To find the share of O replaced by Se giving Na2O (antifluorite) a mean nearest-neighbour distance of 2.379 Å (tolerance 0.030 Å), a series of PBEsol calculations was carried out in Quantum ESPRESSO. Results can only be obtained for 0, 25, 75 and 100 %.

The search begins at 25 %, which gives 2.518 Å.

As the result is too high and the direction is not yet known, a further run is made at 75 %. This gives 2.684 Å.

That step took the value further from the target. Trying the other side, at 0 %, gives 2.399 Å.

This meets the target within the tolerance, so the search is complete after three runs.